**How the strain along [110] under uniaxial stress sets the volume per atom of Pt6PbSb (P4/mmm)**

This section asks which strain along [110] under uniaxial stress gives Pt6PbSb (P4/mmm) a volume per atom of 17.316 Å³, within 0.005 Å³. Each run is a PBE calculation in VASP. The calculations are limited to a fixed set of settings, namely -1.5, -0.75, 0, +0.75 and +1.5 %.

The first run, at 0 %, gives 17.349 Å³. It is well established that stretching a crystal usually gives it more volume. With the current value too high, the sensible next choice is -0.75 %, and it yields 17.325 Å³. We are heading in the right direction but are not there yet. A run at -1.5 %, further along, gives 17.302 Å³. The target of 17.316 Å³ falls in the gap between two neighbouring settings, -1.5 % and -0.75 %. Since neither result is within the tolerance, there is no setting to report. The best available is -0.75 %, which gives 17.325 Å³, and a linear estimate between the two places the target at about -1.04 %.